This search looks for the biaxial strain in the (001) plane that brings the volume per atom of Hf2Au (I4/mmm) to 19.53 Å³ within 0.02 Å³. All runs use PBEsol in VASP 6.6.1. Runs are possible at -1.5, -0.75, 0, +0.75 and +1.5 % only, so the answer has to be one of these settings.

With the setting at +1.5 %, the first result is 19.92 Å³. The value so far is too high. Since stretching a crystal usually gives it more volume, the next setting is 0 %, which gives 19.73 Å³. According to a straight line through the two latest runs, the target should be met near −1.58 %. The nearest setting, −1.5 %, gives 19.52 Å³. With this value inside the tolerance, the search stops after three runs.